At which biaxial strain in the (100) plane does the volume per atom of NaTi2BiO6 (C2/m) come to 15.097 Å³, within 0.040 Å³? Calculations with r2SCAN in VASP are used to answer this. Calculations are available only at the following settings: -2, -1, 0, +1 and +2 %.

The search begins at 0 %, which gives 15.285 Å³. The next run uses −2 % and gives 14.932 Å³. This choice follows from the value so far being too high, since stretching a crystal usually gives it more volume. A straight line through the last two runs reaches the target at about −1.1 %. The nearest available setting is −1 %, which gives 15.111 Å³. That is close enough to 15.097 Å³, and no further runs are made. In total three runs were needed.

The complete record of these runs follows, arranged in the order in which they were performed.

| strain (%) | volume per atom (Å³) |
|---|---|
| 0 | 15.285 |
| −2 | 14.932 |
| −1 | 15.111 |